For MgSnPb3S5 (I4mm), we search for the biaxial strain in the (100) plane at which the volume per atom equals 25.3 Å³ within 0.1 Å³. All runs use SevenNet-l3i5 in SevenNet. The set of possible settings consists of 0, +1, +2 and +3 % and nothing in between.

We start at +1 % and obtain 25.6 Å³.

We know that stretching a crystal usually gives it more volume. With the current value too high, this points to 0 %, which yields 25.3 Å³. That is close enough to the target 25.3 Å³, and the search ends. It takes two runs in total.